# The net spin moment per atom as a criterion for choosing among crystals of space group Fmmm

Among 10 crystals of space group Fmmm, one with a net spin moment per atom of 2.019 μB, within 0.070 μB, is wanted. Calculations with LDA in SIESTA treat one candidate at a time. The crystal structures had been relaxed beforehand with a different method, PBEsol. Earlier calculations give the density of states near the Fermi level of every candidate. These values are collected in the following table.

```
candidate,DOS within 0.2 eV of the Fermi level (states/eV per atom)
Fe2Co,0.950
Fe4Co,1.101
MnFe2,1.208
Fe3Co2,1.321
MnFe4,1.077
CoNiB,0.822
FeNiB,0.918
Fe4Pd,0.973
FeCoB,0.912
Fe4Ni,1.097
```

The choice is guided by a trend seen in earlier results for crystals of space group Fmmm. In these, the net spin moment per atom is mostly larger where the density of states near the Fermi level is higher.

Starting with CoNiB, we obtain 0.110 μB.

The value lies below the target. A higher density of states near the Fermi level is called for, and MnFe2, at 1.208 states/eV per atom, gives 1.612 μB.

The straight line through the previous two results points to a density of states near the Fermi level of about 1.313 states/eV per atom. The nearest candidate left is Fe3Co2, whose density of states near the Fermi level is 1.321 states/eV per atom. The result is 2.065 μB.

The result falls within the tolerance around the target. This crystal is therefore the one looked for, found after three runs.